Finding the thickness of a film with (11-20) faces at which MgO (wurtzite) reaches a given electron affinity

In this exercise we look for the thickness of a film with (11-20) faces at which MgO (wurtzite) has an electron affinity of 2.059 eV, within 0.008 eV. The calculations are done with r2SCAN+D4 in the unnamed plane-wave code. Runs are available only at 6.6, 9.9, 13.2 and 16.5 Å, and no intermediate settings may be used.

We begin at 13.2 Å and obtain 2.016 eV. The result falls short of the target. To learn which way to go, we add a run at 6.6 Å, which yields 2.146 eV.

The results at 6.6 Å and 13.2 Å bracket the target, so we choose 9.9 Å between them. This gives 2.061 eV. The result lies within the tolerance, and the search for 2.059 eV is complete after three runs.